## Strain along [11-20] under uniaxial stress as a route to a target band gap in GaAlP2 (P3m1)

Calculations with WC in FLEUR MaX-R8.1 are used to find the strain along [11-20] under uniaxial stress at which GaAlP2 (P3m1) has a band gap of 1.21 eV. A deviation of up to 0.01 eV is accepted. The structures come from an earlier relaxation with PBEsol. The search is limited to the settings -3, -2, -1 and 0 %, since runs are possible there and nowhere else.

Starting at 0 %, the calculation gives 1.39 eV. The first run used a setting at one end of the range, and its result was too high. Only settings on one side of it remain. The next run uses -2 % and gives 1.21 eV. That meets the target within the tolerance, so the search finishes with two runs.